The in-plane stress of NaLi5P2 (P3m1) is to be brought to 1.3 GPa, within 0.2 GPa, by adjusting the biaxial strain in the (0001) plane. Each run is a PBEsol calculation in VASP 6.6.1. The settings open to calculation are restricted to -2, -1, +1 and +2 %.

Starting at -2 %, one obtains -2.2 GPa. The last value was too low, and more stretching needs more tensile stress. Accordingly, -1 % is tried next and yields -1.0 GPa. Drawing a straight line through the two latest results gives roughly +0.9 %. The run is made at +1 %, the nearest available, and returns 1.0 GPa. The last step went the right way but not far enough, so the next run is at +2 %, further on. It gives 1.8 GPa. The target of 1.3 GPa lies between the results for +1 % and +2 %, which are neighbouring settings, but neither falls within the tolerance. The closer of the two is +1 %, at 1.0 GPa. A linear interpolation between them reaches the target at about +1.4 %.

The complete sequence of runs is tabulated below.

| strain (%) | in-plane stress (GPa) |
|---|---|
| -2 | -2.2 |
| -1 | -1.0 |
| 1 | 1.0 |
| 2 | 1.8 |